## How to search crystals that contain silver for a target transverse speed of sound

The task is to pick, from 15 crystals that contain silver, a crystal whose transverse speed of sound is 1.96 km/s, give or take 0.07 km/s. Each candidate is calculated in turn with PET-OMat-S, using UPET.

The table below lists the mean atomic mass of each candidate, which is already known:

| candidate | mean atomic mass (u) |
|---|---|
| CdAg2SiSe2S2 (C2) | 72.3 |
| Ag2O (CdI2 type) | 77.2 |
| AgAu3 (Cu3Au type) | 174.7 |
| CuAgRu (P3m1) | 90.8 |
| CdNi2Ag2Ge (P-6m2) | 86.4 |
| AgPN2 (I-42d) | 41.7 |
| CuAg5Sn2 (Pmm2) | 105.0 |
| Ti3Co4Ag (R-3m) | 60.9 |
| Ag3Rh (P-6m2) | 106.6 |
| Ag2HgSnSe2S2 (Amm2) | 94.6 |
| GaAgHg2Se3S (Cm) | 106.0 |
| ZnAg3 (Cmmm) | 97.2 |
| Ag2AuIr (Pmm2) | 151.2 |
| Ca3Ag3AsP2 (P-62c) | 64.5 |
| Al2AgSn2Sb (P-6m2) | 86.8 |

Among crystals that contain silver, a higher mean atomic mass mostly goes together with a lower transverse speed of sound, as earlier results show. This gives us a useful hint for choosing the next candidate.

Our first choice is Ti3Co4Ag, and the calculation gives 2.56 km/s. Since the value exceeds the target, the next candidate should have a higher mean atomic mass. The calculation for CuAgRu, whose mean atomic mass is 90.8 u, gives 2.40 km/s. A straight line through the last two results puts the target at a mean atomic mass of about 173.0 u. Of the candidates left, AgAu3 comes nearest, with 174.7 u, and it gives 1.04 km/s. The last two results define a straight line, and that line meets the target at a mean atomic mass of about 117.9 u. Of the remaining candidates, Ag3Rh, with 106.6 u, is the best match. It gives 1.92 km/s. This falls within the tolerance, so the search is complete after four runs, and this crystal is our answer.